The aim is to find, among 10 crystals that contain tin, a crystal whose effective electron mass is 0.55 mₑ, to within 0.01 mₑ. Candidates are calculated one after the other using LAK in VASP. The crystal structures were relaxed with PBEsol before these calculations. Here are the candidates together with their minimum direct gap, as found in earlier calculations.

| candidate | structure | minimum direct gap (eV) |
|---|---|---|
| Ge2SnN4 | Pm | 1.80 |
| Hf3SnO8 | Immm | 3.63 |
| SiSn3O8 | R-3 | 2.32 |
| Sn2Se3S | C2 | 1.95 |
| HfSnO4 | Pmmm | 3.00 |
| SiGeSn2O8 | P-4m2 | 3.35 |
| ZrGe2SnO6 | Amm2 | 2.04 |
| SnPb4TeSe4 | R3m | 0.70 |
| SiGeSn2O8 | Cmmm | 2.47 |
| TiSnPb2O6 | Pmm2 | 3.03 |

Earlier results for crystals that contain tin show that those with a larger minimum direct gap mostly have a larger effective electron mass, which helps guide the choice.

First up is Ge2SnN4, with a result of 0.22 mₑ.

That is below the target. Next comes SiGeSn2O8 (P-4m2), with a larger minimum direct gap of 3.35 eV, and it gives 0.42 mₑ.

Since the result is below the target, a crystal with a larger minimum direct gap comes next. Hf3SnO8, at 3.63 eV, gives 0.55 mₑ.

The result falls within the tolerance, so this crystal is the answer and no more candidates need checking.